# Screening crystals that contain arsenic for a given mean nearest-neighbour distance

Which of 12 crystals that contain arsenic has a mean nearest-neighbour distance of 1.983 Å, within 0.050 Å? The mean nearest-neighbour distance is calculated with PBE in GPAW 26.7.0, one candidate at a time. For each candidate, the mean atomic mass is known in advance. The table lists it.

| candidate | mean atomic mass (u) |
|---|---|
| Al3BAs4 (P-4m2) | 48.9 |
| Cd4BiAsCl2 (P3m1) | 100.6 |
| K4Na4Si3GeAs8 (C2) | 50.2 |
| SrAs2O6 (P-31m) | 37.1 |
| In3As2P (Imm2) | 87.5 |
| GaInSbAs (P222_1) | 95.3 |
| Ca4BiAs (I4mm) | 74.0 |
| YAs (rock salt) | 81.9 |
| Al4In2As3P3 (Cm) | 54.6 |
| Al2BSbAs2 (I-4m2) | 56.1 |
| Cs5Sr2As3 (I4/mmm) | 106.5 |
| CaNbAsO6 (P312) | 33.8 |

Earlier results for crystals that contain arsenic show that those with a higher mean atomic mass mostly have a larger mean nearest-neighbour distance. This guides the choice of candidates.

For Al4In2As3P3, the first candidate, the mean nearest-neighbour distance is 2.450 Å. This is too high, so the next candidate has a lower mean atomic mass: CaNbAsO6, with 33.8 u. It gives 1.949 Å. The search ends with this crystal.